The task is to find which of 10 crystals of space group C2/m has a band gap of 0.86 eV, within 0.20 eV. The band gap is calculated for one candidate at a time with mBJ in VASP 6.6.1. The calculations used structures previously relaxed with r2SCAN. Known values of the mean atomic mass are available for all candidates and are given in the following table.

| candidate | mean atomic mass (u) |
|---|---|
| Sr4CoCuN4 | 53 |
| AlGa2Ag3O6 | 49 |
| NaN3 | 16 |
| Pb8TeSe7 | 146 |
| LaSc4AlN6 | 36 |
| Y3Al4N7 | 34 |
| Y3Ga4N7 | 46 |
| Zn2GeSn2O8 | 44 |
| Y3In4N7 | 59 |
| TaAlO4 | 45 |

Earlier results for crystals of space group C2/m show that those with a higher mean atomic mass mostly have a smaller band gap. This guides the choice of candidates. Starting with AlGa2Ag3O6, the calculated band gap is 1.91 eV. As the result lies above the target, Y3In4N7 is chosen next for its higher mean atomic mass of 59 u. It yields 2.19 eV. For Y3In4N7, the result departs from the target instead of approaching it. This indicates that the mean atomic mass does not account for everything. The search continues nonetheless. Since the value exceeds the target, the search moves to a higher mean atomic mass and takes Pb8TeSe7 (146 u). Its result is 0.89 eV. This meets the target within the tolerance, and the crystal sought is thus identified.